The aim is to find the biaxial strain in the (111) plane at which Au (fcc) has a volume per atom of 16.87 Å³, within 0.01 Å³. Each run is a PET-OMAD-S calculation in UPET. Only -1.5, -0.75, 0, +0.75 and +1.5 % are possible as settings for the runs.

Starting at +1.5 %, the calculation gives 17.06 Å³.

So far the result is too high. It is known that stretching a crystal usually gives it more volume. This points to +0.75 % as the next setting, which gives 17.00 Å³.

By a linear estimate from the last two runs, the target lies at about −0.88 %. The next run uses the nearest setting, −0.75 %, and gives 16.87 Å³.

This is within the tolerance. The search is complete.